**Locating a chosen density among crystals of three elements**

The search concerns 11 crystals of three elements, and the goal is a density of 8.9 g/cm³, within 0.4 g/cm³. With PBEsol in Quantum ESPRESSO, the candidates are calculated one at a time. Each candidate's mean atomic mass is known beforehand and appears in the table below.

| candidate | mean atomic mass (u) |
|---|---|
| Ge2Pb5C3 (R3m) | 122 |
| VMoO5 (I4mm) | 32 |
| BeSO4 (I-4) | 18 |
| CdHg2S3 (I-4m2) | 102 |
| ScBS3 (I-4m2) | 30 |
| TaPdSi (Pnma) | 105 |
| ScAuSe2 (R-3m) | 100 |
| Si5GePb2 (Cm) | 78 |
| Zn2SeS (Cm) | 60 |
| HfTa2C3 (Cmcm) | 96 |
| CsCu2I3 (Cmcm) | 107 |

Earlier results for crystals of three elements show that those with a higher mean atomic mass mostly have a higher density. This trend guides the choice of candidates.

We begin with ScAuSe2, which gives 6.6 g/cm³. Being too low, the value points to a higher mean atomic mass. Accordingly, Ge2Pb5C3 (122 u) is calculated next, giving 8.9 g/cm³. This crystal is the one sought, and the search ends after two runs.